At which biaxial strain in the (110) plane does the density of PdCu3N (Pm-3m) come to 8.61 g/cm³, within 0.02 g/cm³? Runs with SevenNet-l3i5 in SevenNet were made to find out. Runs were possible only at the following settings: -1.5, 0, +1.5 and +3 %.

The search began at 0 %, which gave 8.86 g/cm³. With the value so far too high, the search moved to the side indicated by the physics, because stretching a crystal usually lowers its density. The run at +1.5 % gave 8.75 g/cm³. A linear estimate from the last two runs put the target at about +3.4 %. The run was made at +3 %, the nearest available, and gave 8.62 g/cm³. With this the target was reached within the tolerance. The search took three runs in total.